We look for the thickness of a film with (001) faces that brings the density of states near the Fermi level of Al2Co (I4/mmm) to 1.015 states/eV per atom (tolerance 0.030 states/eV per atom), calculating with r2SCAN in the unnamed code. Only a fixed set of settings can be run here: 4.1, 8.3, 12.4 and 16.6 Å.

The search begins at 16.6 Å, with a result of 0.643 states/eV per atom. Too low on the first run, at the edge of the range. Only one direction is left to search. With 12.4 Å, the result is 0.722 states/eV per atom. That step went the right way but not far enough, so the next run is further on, at 8.3 Å. It gives 1.022 states/eV per atom. Good enough. The search is finished.